Tuning the lattice parameter b of ZnBe2Al2Ni (Pm) by varying the pressure

Using MACE-MPA-0 in MACE, we searched for the pressure at which ZnBe2Al2Ni (Pm) has a lattice parameter b of 4.79 Å, within 0.01 Å. Only 0, 4, 8 and 12 GPa are available as settings for the runs.

The first run, at 4 GPa, gives 4.83 Å.

It is known that pressure usually shortens the lattice parameters. The result so far was too high, so the next setting was 8 GPa. This gave 4.78 Å.

The search ends at 8 GPa, which gives 4.78 Å. This took two runs.

From interpolation between the runs, we estimate that 4.79 Å is met exactly at about 7.20 GPa.